### Finding the share of Ba replaced by Pb that gives BaSe (rock salt) a wanted lattice parameter a

We want to find the share of Ba replaced by Pb at which BaSe (rock salt) attains a lattice parameter a of 6.449 Å, to within 0.020 Å. This is done with a series of calculations using LDA in Quantum ESPRESSO. The calculations, however, can only be carried out at 0, 25, 50, 75 and 100 %, and at no other settings.

A first calculation at 0 % returns 6.493 Å. An extreme setting was used for the first run, and the value it produced is too high. This leaves settings on one side only, and the natural next step is 50 %. That run gives 6.284 Å.

With the target enclosed by the runs at 0 % and 50 %, the next choice is 25 %, between these two settings. There the result is 6.394 Å. The search ends without a suitable setting. The results for the neighbouring settings 0 % and 25 % lie on either side of the target of 6.449 Å, but neither falls within the tolerance. The closer of the two is 0 %, with 6.493 Å, and a straight line between the two results would reach the target at about 11 %.